# Which strain along [100] under uniaxial stress gives MgSiO3 (Cmcm) the wanted mean nearest-neighbour distance

The target was a mean nearest-neighbour distance of 1.8455 Å for MgSiO3 (Cmcm), within 0.0006 Å, reached by varying the strain along [100] under uniaxial stress. The calculations used r2SCAN+D3(BJ) in VASP 6.6.1. Runs were possible only at -1.2, 0, +1.2 and +2.4 %.

The first run, at 0 %, gave 1.8381 Å. The last value came out too low. As stretching a crystal usually moves its atoms apart, the appropriate side was clear, and +1.2 % produced 1.8419 Å. A linear estimate from the last two runs put the target near +2.3 %. The run at +2.4 %, the closest setting available, gave 1.8458 Å. This was within the tolerance, and the search for 1.8455 Å ended after three runs.